### Target defect formation energy within a set of point defects in crystals that contain titanium

Goal: find which of 13 point defects in crystals that contain titanium has a defect formation energy of 2.3 eV, within 0.2 eV. Candidates are calculated one at a time with SevenNet-l3i5 in SevenNet 0.13.0. For each candidate, the outward shift of the neighbours from earlier calculations is listed below.

| candidate | crystal structure | defect | mean outward shift of neighbours (Å) |
|---|---|---|---|
| Ti3VSi2C2 | P3m1 | C vacancy (next to 3 Ti and 3 V), cell of 31 atoms | 0.1 |
| TiCoSi | P-62m | Co vacancy, cell of 26 atoms | 0.0 |
| TiTaAl3Ag | Amm2 | Al vacancy (site 2 of 3), cell of 35 atoms | 0.0 |
| TiCd2SnO6 | R3 | Cd vacancy (site 1 of 2), cell of 39 atoms | 0.1 |
| HfTiSi4 | Amm2 | Ti-on-Si antisite (site 1 of 4), cell of 30 atoms | 0.0 |
| Hf2TiCN2 | I4/mmm | N vacancy, cell of 29 atoms | 0.0 |
| Ti4AlGaC2 | P-6m2 | Ti-on-Al antisite, cell of 32 atoms | 0.0 |
| TiTaAlC | P-3m1 | Ta vacancy, cell of 31 atoms | 0.1 |
| Ti3PtSi4 | Pm | Ti vacancy (site 2 of 3), cell of 31 atoms | -0.1 |
| Ti2NbCN2 | Amm2 | Ti vacancy (site 1 of 4), cell of 23 atoms | 0.1 |
| HfTiO4 | P2_1/m | Ti-on-Hf antisite, cell of 24 atoms | -0.1 |
| ZrTi3Si8 | Cm | Si vacancy (site 1 of 6), cell of 23 atoms | -0.1 |
| Hf2TiNbN4 | Pmmm | Ti-on-Nb antisite, cell of 32 atoms | -0.1 |

Earlier results show that for point defects in crystals that contain titanium the outward shift of the neighbours and the defect formation energy mostly rise together: a larger outward shift of the neighbours, a higher defect formation energy. The choice follows this rule.

The first calculation, for the Co vacancy in TiCoSi, gives 1.8 eV. The value falls short, so we choose a larger outward shift of the neighbours. The C vacancy in Ti3VSi2C2, with 0.1 Å, gives 2.4 eV. The target of 2.3 eV is met, and the search ends with this crystal.